Looking for a target band gap among crystals of space group Cm that contain phosphorus

Which of these 10 crystals of space group Cm that contain phosphorus has a band gap of 1.1 eV, within 0.1 eV? We'll check them one by one, using LDA in VASP. The structures weren't relaxed with the same method. That was done beforehand with PBEsol. For each candidate we already know the mean atomic mass. Here it is:

```
candidate     mean atomic mass (u)
In5BP6                          64
In6Sb2As3P                      99
AlGaIn2P4                       56
Al5BP6                          28
Al4SbAs2P                       51
Al2In6SbAsP6                    70
Al6As5P                         47
AlIn4As2P3                      73
Ga5BP6                          45
Ga6Sb2As3P                      76
```

Earlier results on crystals of space group Cm that contain phosphorus tell us something. Mean atomic masses and band gaps mostly move in opposite directions there. A higher mean atomic mass points to a smaller band gap. That guides the search.

For Al2In6SbAsP6, the band gap is 0.4 eV. That's our starting point.

Too low. So next we want a lower mean atomic mass. That's Ga5BP6, at 45 u. It gives 1.0 eV.

So this is the crystal we were looking for.